# Finding the share of Sc replaced by Ga at which Sc3AlO6 (R3) has a given mean nearest-neighbour distance

The task is to find the share of Sc replaced by Ga at which Sc3AlO6 (R3) has a mean nearest-neighbour distance of 1.9543 Å. A deviation of 0.0030 Å is allowed. Each run is a calculation with MACE-MPA-0, done in MACE. Calculations are available only at 0, 33.3, 66.7 and 100 %.

We start at 0 %. The result is 1.9901 Å. Since the first run sits at the end of the range and gives a value that is too high, only one direction is open. We try 33.3 %. This gives 1.9535 Å.

This is within the tolerance, so the search ends. For exactly 1.9543 Å, interpolation between the runs gives about 32.6 %.